The question is which of 12 crystals that contain nickel has a transverse speed of sound of 3.28 km/s. A tolerance of 0.05 km/s is allowed. Each candidate is calculated one at a time with PET-OMat-S in UPET 0.3.1.

The table below lists the known mean atomic mass of each candidate.

```
candidate    structure  mean atomic mass (u)
Ni2Ir2SiGe3         Pm                    93
Mn4Ga5Ni        P4/mmm                    63
FeNi2TeO6           R3                    40
NiPdIrSi6         Imm2                    58
HfMnNi2O6           R3                    45
TaNi6Si4         P-6m2                    59
MnFe2Ni           P4mm                    56
La2Zn2CoNi7      P-6m2                    73
FeNi2Pt           Pmma                    92
Co5NiRu2        P4/mmm                    69
NiIrSi4           R-3m                    61
Ni3PdIr2Si3       Amm2                    83
```

The choice rests on earlier results for crystals that contain nickel. There, a higher mean atomic mass mostly comes with a lower transverse speed of sound.

La2Zn2CoNi7 is calculated first. Its transverse speed of sound is 2.55 km/s. The value is too low. We choose MnFe2Ni, whose mean atomic mass is lower, at 56 u. It returns 3.25 km/s. The result meets 3.28 km/s. So this crystal is the answer.